The aim is to find the biaxial strain in the (0001) plane at which Ti2CN (R-3m) has a Fermi velocity of 6.196 ×10⁵ m/s to within 0.009 ×10⁵ m/s, using PBEsol in SIESTA 5.4.2. Relaxation of the structures had been done with LDA ahead of these runs. Calculations can only be run at the following settings: 0, +0.75, +1.5 and +2.25 %.

A first calculation at 0 % yields 6.313 ×10⁵ m/s.

Starting from an extreme setting gave a value above the target. That leaves only the settings on one side, and +1.5 % comes next, at 6.192 ×10⁵ m/s.

This is close enough to 6.196 ×10⁵ m/s, and the search ends after two runs.